**Searching crystals of three elements for a wanted minimum direct gap**

To find which of 13 crystals of three elements comes within 0.20 eV of a minimum direct gap of 5.79 eV, I ran HSE06@PBE in GPAW for one candidate at a time. Before these calculations, the structures were relaxed with r2SCAN, a different method. The table gives the known mean atomic mass of each candidate.

\begin{tabular}{lrr}
\hline
candidate & structure & mean atomic mass (u) \\
\hline
CaCO3 & Ama2 & 20.02 \\
LaYO3 & C2/m & 55.16 \\
Zn3SO2 & Cmc2\_1 & 43.37 \\
Rb2PtC2 & P-3m1 & 78.01 \\
K2GeBr6 & Fm-3m & 70.03 \\
MgSiO3 & R-3c & 20.08 \\
In2PbO4 & Ama2 & 71.55 \\
HfGeO4 & P-6m2 & 52.52 \\
ZnCdTe2 & P-4m2 & 108.25 \\
MgGeO2 & R-3m & 32.23 \\
Ga7InAs8 & Pm & 75.14 \\
K2PtCl4 & P4/mmm & 59.30 \\
SrGa2Se4 & Cccm & 77.56 \\
\hline
\end{tabular}

Earlier results for crystals of three elements point to a rule that holds for most of them: a higher mean atomic mass goes with a smaller minimum direct gap. The candidates were picked on that basis. For Zn3SO2, the first candidate, the result is 2.84 eV. Since the value is too low, the next choice is CaCO3, whose mean atomic mass is lower at 20.02 u. The result is 7.14 eV. The linear estimate from the last two results is a mean atomic mass of about 27.35 u. The closest remaining candidate is MgGeO2, at 32.23 u, giving 2.54 eV. A linear estimate through the last two results puts the mean atomic mass at about 23.60 u. The nearest remaining crystal, MgSiO3 at 20.08 u, gives 5.77 eV. So this crystal is the one that was wanted, and no further candidates need to be checked.